We screen 10 crystals of space group Pmm2 for a band gap of 2.323 eV, with a tolerance of 0.090 eV. Each calculation uses PBE+rVV10L in VASP and treats a single candidate. Before computing these properties, we relaxed each structure with PBE+D3(BJ). The mean atomic mass is already known for every candidate, as listed below.

\begin{tabular}{lr}
\hline
candidate & mean atomic mass (u) \\
\hline
W2SeS3 & 90.47 \\
AlB3N4 & 14.43 \\
NbWSe2S2 & 83.13 \\
ZrTiN2Cl2 & 39.67 \\
ZrSnN2Cl2 & 51.47 \\
B3SbN4 & 26.28 \\
Nb2WSnSe4S4 & 77.71 \\
VW2MoS8 & 64.25 \\
NbSnSe2S2 & 72.28 \\
HfTi2GeO8 & 39.57 \\
\hline
\end{tabular}

The choice of candidates follows a trend in earlier results for crystals of space group Pmm2. There, a higher mean atomic mass mostly comes with a smaller band gap.

Our first candidate, VW2MoS8, yields 0.000 eV. The result undershoots. A lower mean atomic mass should help, so we take AlB3N4 (14.43 u). It returns 2.349 eV. This crystal is therefore the one sought, and the search ends.